This search covers 11 crystals that contain potassium. The goal is a volume per atom of 18.611 Å³ within 1.000 Å³, and candidates are calculated one after another using PET-MAD-S 1.6 in UPET 0.3.1.

The mean atomic mass is already known for every candidate and is listed below.

```
candidate  structure  mean atomic mass (u)
K2CdSiSe4        I-4                    67
KGeI3            R3m                    98
K2PdBr3Cl       Amm2                    66
KPbBr3          Amm2                    97
K2PbClF6       Fm-3m                    43
K3SI              R3                    55
K2CaMgF6       Fm-3m                    26
K9Te3H2F       P-3m1                    50
K2TaNbO6        Pmm2                    45
K2PdF4        P4/mmm                    37
K5Ba2Sb3      I4/mmm                    84
```

In earlier results for crystals that contain potassium, candidates with a higher mean atomic mass mostly showed a larger volume per atom. That trend guides the selection here.

Starting with K3SI, we obtain 43.119 Å³. Since the value is too high, the next choice is K2CaMgF6, whose mean atomic mass of 26 u is lower. It yields 14.659 Å³. A straight line through the last two results suggests a mean atomic mass near 30 u. K2PdF4, at 37 u, is the nearest remaining candidate and yields 18.088 Å³. This crystal meets the target of 18.611 Å³ within the tolerance, so it is the one we were looking for, found after three runs.